Find, with PBEsol in VASP, the pressure that gives MgS (rock salt) a volume per atom of 15.065 Å³ within 0.100 Å³. The available settings are 0, 5, 10 and 15 GPa, and no others.

A first run at 5 GPa yields 16.406 Å³. Because pressure lowers the volume per atom, a value that is too high calls for 15 GPa. Result: 15.060 Å³. The result is close enough to 15.065 Å³, so the search is complete after two runs.